Which of these 10 crystals that contain yttrium has an electronic permittivity of 5.11, within 0.10? We calculate the electronic permittivity for one candidate at a time, using r2SCAN in the unnamed plane-wave code.

Each candidate's minimum direct gap is known from earlier calculations, as shown in this table:

```
candidate  structure  minimum direct gap (eV)
YTaO4           C2/c                    4.819
Y3ZnTlP4       P-43m                    2.036
Y2InCu3O6       C2/m                    2.180
YAl2GaN4          Pm                    3.182
Na3Y3Se5S         Cm                    2.773
YAlGaN3         P3m1                    1.918
Y2C3N6          C2/m                    2.967
YClO          P4/nmm                    5.608
YAuO2           R-3m                    3.016
LuYF6           P2/m                    7.609
```

Here is a helpful pattern from earlier results: among crystals that contain yttrium, the electronic permittivity mostly falls as the minimum direct gap rises. So we let the minimum direct gap guide our choice.

For YClO, the first one we try, the electronic permittivity is 3.98. We are below the target, which points to a smaller minimum direct gap. The next candidate is YTaO4, with a minimum direct gap of 4.819 eV, and it gives 4.29. If we draw a straight line through the last two results, the target falls at a minimum direct gap of about 2.732 eV. The closest remaining candidate is Na3Y3Se5S (2.773 eV), which gives 5.26. The linear estimate from the last two results is a minimum direct gap of about 3.089 eV. Among those left, YAuO2 is nearest at 3.016 eV, and its result is 5.12. We have found our crystal, so the search is finished.